## Picking a crystal by volume per atom from among crystals of three elements

Which of these 12 crystals of three elements has a volume per atom of 14.2 Å³? We accept anything within 0.6 Å³ and check candidates one by one with PBE calculations in VASP.

The table below gives the mean atomic mass of each candidate, which we know in advance.

```
candidate          mean atomic mass (u)
Li2ScS2 (R-3m)                     24.6
Ba2ReTe4 (P6/mmm)                 138.8
Na2Te2H (P-3m1)                    60.4
CeGa3B (I4mm)                      72.0
Zn2Sn5N (P-3m1)                    92.3
GdSeO (P4/nmm)                     84.1
YAuS2 (P4/mmm)                     87.5
Na3LiB5 (P-62m)                    14.4
CdSb2O4 (Pbam)                     60.0
Sc2GeSe (P6mm)                     60.4
GaSeF (F222)                       55.9
Cd3SeS2 (P3m1)                     80.1
```

For crystals of three elements, earlier results suggest that a higher mean atomic mass mostly goes with a larger volume per atom. That tells us which candidate to try.

Starting with GaSeF, the volume per atom is 19.1 Å³. Too high. Li2ScS2, whose mean atomic mass is 24.6 u, is lower in mean atomic mass and gives 16.2 Å³. The result exceeds the target, so a lower mean atomic mass is needed. Na3LiB5 has 14.4 u and gives 13.0 Å³. Let's take stock after three runs. Going by the results so far and the rule we used to steer the search, the crystal we want should have a mean atomic mass between 14.4 u and 24.6 u. None of the candidates we haven't tried yet falls in that window, so the search ends here without a match. The closest we got was Na3LiB5, at 13.0 Å³.